**Searching crystals with the hcp structure for a wanted longitudinal speed of sound**

Our task is to find, among 9 crystals with the hcp structure, a crystal whose longitudinal speed of sound is 3.5 km/s, within 0.2 km/s. We use MACE-MPA-0 in MACE and calculate one candidate after another. Before we start, it helps to look at the volume per atom of each candidate. These values come from earlier calculations:

```
candidate  volume per atom (Å³)
Os                       14.241
Ru                       13.865
Hf                       22.423
Sn                       27.470
Au                       18.092
Zn                       15.183
Tc                       14.671
Ag                       18.025
Be                        7.759
```

For crystals with the hcp structure, a larger volume per atom mostly goes with a lower longitudinal speed of sound, as earlier results show. That helps us decide which candidate to try.

We begin with Tc, and the result is 6.1 km/s.

That is too high, so next we try a crystal with a larger volume per atom: Au, whose volume per atom is 18.092 Å³. It gives 3.0 km/s.

If we draw a straight line through the last two results, the target falls at a volume per atom of about 17.540 Å³. The closest remaining candidate is Ag (18.025 Å³), which gives 3.4 km/s.

So this is the crystal we were looking for, and the search stops here after three runs.